Which of 14 crystals of three elements has a density of 11.9 g/cm³, within 0.2 g/cm³? The density is calculated for one candidate at a time with vdW-DF3-opt2 in Quantum ESPRESSO. The table lists the known mean atomic mass of every candidate.

```
candidate              mean atomic mass (u)
SrCu2O2 (I4_1/amd)                       49
ZrHfO4 (P-4m2)                           56
Si5GeN8 (I-4)                            23
PdPtSi (half-Heusler)                   110
TiAlPt2 (P4/mmm)                        116
Ti3Al2W (P4/mmm)                         64
CoPtO2 (R-3m)                            72
AlCoGe (P4/nmm)                          53
ZnCd3O4 (Pm-3m)                          58
InNi2Cu (P4/mmm)                         74
Zr2CN (P4/mmm)                           52
Pb3Te2Se (P-3m1)                        159
ZnSn3O4 (Amm2)                           61
Zn2AlCu5 (I4/mmm)                        59
```

Candidates are selected according to a trend among crystals of three elements: earlier results show that a higher mean atomic mass mostly goes with a higher density.

1. For ZnCd3O4, the first candidate, the density comes out as 7.7 g/cm³.
2. Too low, so the search turns to a higher mean atomic mass, choosing TiAlPt2 (116 u), which gives 13.0 g/cm³.
3. A straight line through the last two results puts the target at a mean atomic mass of about 104 u. Of those left, PdPtSi comes nearest (110 u) and gives 11.8 g/cm³.

The search ends here, as this crystal fulfils the requirement.